For Ba2HfS4 (I4/mmm), the biaxial strain in the (001) plane is sought at which the volume per atom equals 26.32 Å³, with a tolerance of 0.04 Å³. The values are obtained from calculations with PBEsol in the unnamed code. Results can be obtained at -2.25, -1.5, -0.75 and 0 %, and at no other settings.

At 0 %, the first run produces a value of 26.64 Å³.

The result so far is too high. The relation that stretching a crystal usually gives it more volume determines the side on which the search continues, and the calculation at -0.75 % yields 26.34 Å³. The result is therefore close enough to the target of 26.32 Å³, and the search ends after two runs.